The biaxial strain in the (11-20) plane at which the minimum optical phonon frequency of MoS2 (P6_3/mmc) comes to 40 cm⁻¹, within 1 cm⁻¹, is sought. Calculations were performed with PBE+D3(BJ) in VASP 6.6.1. No settings other than -1, 0, +1 and +2 % were considered in the calculations.

At 0 %, the first run yields 37 cm⁻¹. This is too low, and the direction cannot be told from one run, so a second run is made at +2 %, giving 31 cm⁻¹. The target is estimated at about -1.0 % by a straight line through the two latest runs. The nearest setting that can be used is -1 %, and it gives 40 cm⁻¹. This value lies within the tolerance, so the search was concluded after three runs.